### Finding a crystal with a target band gap among crystals of space group Pmn2_1

We search 10 crystals of space group Pmn2_1 for a band gap of 0.93 eV, allowing 0.20 eV. The band gap of each candidate is computed separately with HSE06@PBE in GPAW 26.7.0. All crystals entered the calculations in structures previously relaxed with rev-vdW-DF2. The table below lists the mean atomic mass of each candidate, which is already known:

| candidate | mean atomic mass (u) |
|---|---|
| GePbPBr | 97.68 |
| ZnSnTe2 | 109.82 |
| Sn2AsBr | 98.06 |
| Ge2NCl | 48.68 |
| Ga2NCl | 47.23 |
| MgSnF4 | 36.50 |
| GeSnSeS | 75.59 |
| Ge2NF | 44.57 |
| MgGeF4 | 28.82 |
| MgPbF4 | 51.25 |

Among crystals of space group Pmn2_1, a higher mean atomic mass has mostly gone with a smaller band gap in earlier results, and the search uses this as a guide. The first candidate is ZnSnTe2, and its band gap comes out as 0.53 eV. This is too low, so the next candidate has a lower mean atomic mass: Sn2AsBr, with 98.06 u. It gives 0.60 eV. From the last two results, a linear estimate points to a mean atomic mass of roughly 42.62 u. Among those left, Ge2NF is closest with 44.57 u. It returns 1.12 eV. That meets the target of 0.93 eV within the tolerance. The search ends here, after three runs.